The aim is to find the share of Sb replaced by As at which AlGaIn2Sb4 (Cm) has a lattice parameter a of 13.87 Å, to within 0.05 Å. Runs are made with PBEsol in SIESTA. Possible runs are restricted to the settings 0, 25, 50, 75 and 100 %.

Starting at 0 %, the value comes out as 14.92 Å. Next run: 25 %, which gives 14.62 Å. It was chosen because the first run used a setting at one end of the range and gave too high a value, so all remaining candidates lie on one side.

The value came closer but is still short of the target, so we continue to 50 % and get 14.37 Å. Drawing a straight line through the last two points puts the target near 100 %. We run at 100 %, the closest setting, and get 13.87 Å. That is close enough to the target 13.87 Å, and the search ends after four runs.

The following table sets out each of these runs in the order in which it was made.

```
share replaced (%)	a (Å)
0	14.92
25	14.62
50	14.37
100	13.87
```